## Setting the lattice parameter a of Si5SnC6 (C2) by pressure

Target: a lattice parameter a of 9.72 Å ± 0.01 Å for Si5SnC6 (C2). Setting varied: pressure. Method: r2SCAN in GPAW. Runs are available only at 0, 5, 10, 15 and 20 GPa.

At 0 GPa, the starting point, the result is 9.99 Å. The result so far is too high. Since pressure usually shortens the lattice parameters, the next run uses 10 GPa, which gives 9.84 Å. A linear estimate from the last two runs puts the target near 18.0 GPa. The closest setting available is 20 GPa, and it yields 9.72 Å. This is within the tolerance, and the search ends.